### The volume per atom of MnCoNi6 (P4/mmm) as a function of strain along [001] under uniaxial stress

We searched for the strain along [001] under uniaxial stress that brought the volume per atom of MnCoNi6 (P4/mmm) to 11.259 Å³, to within 0.007 Å³, using MACE-MPA-0 calculations in MACE 0.3.16. Only a fixed set of settings was available for the simulations: -2, -1, 0, +1 and +2 %.

At +2 %, the starting point, the result was 11.304 Å³. With the current value too high, the search drew on a basic fact: stretching a crystal usually gives it more volume. Following it, the next run was made at 0 % and gave 11.224 Å³. According to a linear estimate from the last two points, the target lay at about +0.9 %. The run at +1 %, the nearest setting, gave 11.262 Å³. This matched 11.259 Å³ closely enough, and the search was complete.

For reference, the runs appear below in the sequence in which they were performed.

| strain (%) | volume per atom (Å³) |
|---|---|
| 2 | 11.304 |
| 0 | 11.224 |
| 1 | 11.262 |